At which strain along [0001] under uniaxial stress does the density of LiInO2 (R-3m) reach 5.81 g/cm³, within 0.01 g/cm³? This is answered here by calculations with PET-OMAD-S in UPET 0.3.1. For reference, the available settings are -1.5, -0.75, 0, +0.75 and +1.5 %, and no others.

The first run, at 0 %, gives 5.88 g/cm³. The value so far is too high. Since stretching a crystal usually lowers its density, the next run moves to +1.5 %, which gives 5.81 g/cm³. That is close enough to the target of 5.81 g/cm³, and the search stops here.